This search fixes the biaxial strain in the (110) plane for which MnTe2 (Pa-3) reaches a density of 6.741 g/cm³, give or take 0.020 g/cm³. Calculations: PBE, GPAW 26.7.0. The setup allows runs at -1.5, 0, +1.5 and +3 % and at no other settings.

We begin with 0 %, which yields 6.996 g/cm³.

The value so far is too high. Since stretching a crystal usually lowers its density, the next run moves to +3 %, which gives 6.738 g/cm³.

The value is close enough to 6.741 g/cm³, so the search closes after two runs.